**Which of the crystals of four elements has the wanted longitudinal speed of sound**

The target was a longitudinal speed of sound of 6.619 km/s, within 0.100 km/s. The candidates were 10 crystals of four elements. I calculated one at a time, with LDA in SIESTA 5.4.2.

Here is the volume per atom of each candidate from earlier calculations.

| candidate | volume per atom (Å³) |
|---|---|
| Zr4CoIr3Sb4 (P-43m) | 19.81 |
| TiSnPb2O6 (Fm-3m) | 12.56 |
| GaPb2SbO6 (P4/mmm) | 12.36 |
| Ba2TaPO6 (P4/mmm) | 13.06 |
| NaAl2AgSe4 (I-4) | 24.38 |
| CdAg2GeTe4 (I-42m) | 30.89 |
| GaInAg2Te4 (I-4) | 30.60 |
| ZnAl4CdO8 (F-43m) | 9.79 |
| ZnCdSn2O4 (P4/mmm) | 13.43 |
| Zn2GeSnAs4 (I-4) | 23.64 |

The choice follows a trend seen for crystals of four elements: where the volume per atom is larger, the longitudinal speed of sound is mostly lower.

I started with NaAl2AgSe4, which gave 3.929 km/s. The result was below the target. So I went to a smaller volume per atom and chose ZnAl4CdO8 (9.79 Å³). That gave 7.837 km/s. A linear estimate from the last two results points to a volume per atom near 14.34 Å³. The closest remaining candidate is ZnCdSn2O4 (13.43 Å³). The result was 5.133 km/s. From the last two results, a linear estimate suggests a volume per atom of about 11.43 Å³. So I ran GaPb2SbO6, whose volume per atom of 12.36 Å³ is closest. That gave 5.706 km/s. I stopped the search after four runs. We were aiming at 6.619 km/s, and the crystal did not turn up. From the results and the search rule, its volume per atom should be between 9.79 Å³ and 12.36 Å³. There is no untried candidate in that range. The nearest result was for GaPb2SbO6, at 5.706 km/s.